The aim is to find, among 14 films with (010) faces that contain silicon, one with a work function of 3.71 eV, within 0.05 eV. Candidates are calculated one after another with r2SCAN in the unnamed plane-wave code. The table below gives the mean nearest-neighbour distance of every candidate, taken from earlier calculations.

```
candidate	crystal structure	film	mean nearest-neighbour distance (Å)
Ti5Cu2Si3(010)	–	9 Å, Cu at the surface	2.4521
Co2PtIrSi4(010)	–	12 Å, Ir at the surface	2.2701
HfVSi4(010)	Amm2	7.1 Å	2.4628
TiPtSi(010)	Pnma	9.5 Å	2.4556
HfTi2TaSi4(010)	–	10 Å, Hf at the surface	2.4756
TiSiGe(010)	Fdd2	8.6 Å	2.5237
TiNbSi4(010)	Amm2	7.0 Å	2.4598
TiSi(010)	Pnma	3.6 Å	2.4750
TiSi2(010)	Immm	11.9 Å	2.6076
Ni2SiGe(010)	Pmc2_1	5.7 Å	2.2551
ScNbSi2(010)	Pmc2_1	10.4 Å	2.5226
TiPtSi2(010)	Pmc2_1	18.7 Å	2.4015
NiPdSi2(010)	Pmn2_1	10.7 Å	2.3315
Ba5LaAl4Si4(010)	–	10 Å, La at the surface	2.8620
```

Among films with (010) faces that contain silicon, a larger mean nearest-neighbour distance mostly goes with a smaller work function, according to earlier results. The search uses this as a guide. The first calculation, for HfTi2TaSi4(010), gives 3.84 eV. That is too high, so the next candidate has a larger mean nearest-neighbour distance: ScNbSi2(010), with 2.5226 Å. It gives 3.74 eV. This crystal is the one that was looked for, and the search ends after two runs.